### Matching a target longitudinal speed of sound within crystals of two elements

Our aim is a crystal with a longitudinal speed of sound of 4.49 km/s, within 0.20 km/s, among 13 crystals of two elements. We calculate candidates one after the other with MACE-MPA-0 in MACE.

The candidates and their mean nearest-neighbour distances, known from earlier calculations, appear in the table.

```
candidate   structure  mean nearest-neighbour distance (Å)
Hg3P2            Ia-3                               2.5725
Si7Ge3            R3m                               2.3831
FeN         rock salt                               2.0436
FeNi3      Cu3Au type                               2.5084
NbW6             C2/m                               2.7454
MnS              R-3m                               2.5586
TiO2           rutile                               1.9600
Cr2N            P-31m                               1.9212
Mn2N            P-31m                               1.9419
La4Sn3          I-43d                               3.2685
FeCo6            R-3m                               2.4874
FePd        NiAs type                               2.6903
Rh3Mo      Cu3Au type                               2.7310
```

Earlier results for crystals of two elements show that those with a larger mean nearest-neighbour distance mostly have a lower longitudinal speed of sound, and this guides the choice.

1. We start with Si7Ge3, which gives 6.69 km/s.
2. The last value lies above the target, so the next candidate needs a larger mean nearest-neighbour distance. We choose NbW6 (2.7454 Å), which gives 5.52 km/s.
3. The result is too high, so we move to a crystal with a larger mean nearest-neighbour distance: La4Sn3, with 3.2685 Å. It gives 3.27 km/s.

The search ends without a match. The results so far and the rule that guides the search place the wanted crystal at a mean nearest-neighbour distance between 2.7454 Å and 3.2685 Å, but none of the untried candidates falls in that range. The closest result is that of NbW6, at 5.52 km/s.